Calculations with PBE in VASP are made, one candidate after another, to find which of 11 crystals that contain nitrogen reaches an elastic constant C11 of 298.3 GPa within 8.0 GPa. The formation energy of each candidate, known from earlier calculations, is listed in the table below.

```
candidate        formation energy (eV/atom)
ZrVN2 (P4/mmm)                       -1.260
TaVN (P4/nmm)                        -0.864
YInN2 (P4/mmm)                       -0.684
Al2GaN3 (P3m1)                       -1.090
ScInN2 (R-3m)                        -0.767
HfN (rock salt)                      -1.751
Sc2GaN3 (P-3m1)                      -1.250
MgSiN2 (P3m1)                        -0.831
HfVN2 (P4/mmm)                       -1.321
HfCrN2 (P4/mmm)                      -1.112
Al3PN2 (P3m1)                        -0.839
```

The choice follows a trend seen in earlier results for crystals that contain nitrogen, in which a higher formation energy mostly goes with a lower elastic constant C11. The first calculation concerns ZrVN2, and the result is 418.4 GPa. This is too high, so a crystal with a higher formation energy is taken next: TaVN, whose formation energy is -0.864 eV/atom. It gives 497.5 GPa. This runs counter to the guiding tendency: TaVN is further from the target than before. The formation energy accounts for the result only in part, and the search continues. A higher formation energy is called for, as the last value was too high. For YInN2, with a formation energy of -0.684 eV/atom, the calculation gives 294.7 GPa. Its value lies within the tolerance, and this crystal is accordingly the one that was sought. The search required three runs.